## A worked search through hafnium vacancies for a given defect formation energy

The question is which of 10 hafnium vacancies has a defect formation energy of 2.450 eV, within 0.600 eV. It is answered by calculating the defect formation energy of the candidates one by one, with r2SCAN in VASP 6.6.1. The table below gives the maximum shift of a host atom for each candidate, as obtained in earlier calculations.

| candidate | crystal structure | defect | max. shift of a host atom (Å) |
|---|---|---|---|
| Hf8N5 | P-4m2 | Hf vacancy (site 2 of 4), cell of 25 atoms | 0.1 |
| ZrHfSe4 | – | Hf vacancy, sheet, cell of 23 atoms | 0.8 |
| HfTiN2 | P4/mmm | Hf vacancy, cell of 31 atoms | 0.1 |
| Hf4BC3 | Pm-3m | Hf vacancy (next to 2 B and 4 C), cell of 31 atoms | 0.1 |
| ZrHf3C2N2 | Pmm2 | Hf vacancy (site 2 of 3), cell of 31 atoms | 0.1 |
| Hf2SiGeO8 | I-4 | Hf vacancy (site 1 of 2), cell of 23 atoms | 0.5 |
| Hf2AlPt2Sb | I-42d | Hf vacancy, cell of 23 atoms | 0.1 |
| HfV2 | cubic Laves | Hf vacancy, cell of 23 atoms | 0.2 |
| HfTiO4 | P2_12_12 | Hf vacancy, cell of 23 atoms | 0.2 |
| HfBe2 | P6/mmm | Hf vacancy, cell of 35 atoms | 0.1 |

Among hafnium vacancies, a larger maximum shift of a host atom has mostly been found together with a higher defect formation energy in earlier results. The search is guided by this rule.

To begin with, the defect formation energy of the Hf vacancy in ZrHfSe4 is calculated. It is 7.546 eV. The result lies above the target. For this reason the Hf vacancy in HfV2 is taken next, as its maximum shift of a host atom is smaller (0.2 Å). A value of 3.131 eV is obtained. The value is too high. The next candidate is therefore the Hf vacancy in Hf8N5, whose maximum shift of a host atom of 0.1 Å is smaller, and 2.742 eV is found for it. The crystal that was sought has thus been found.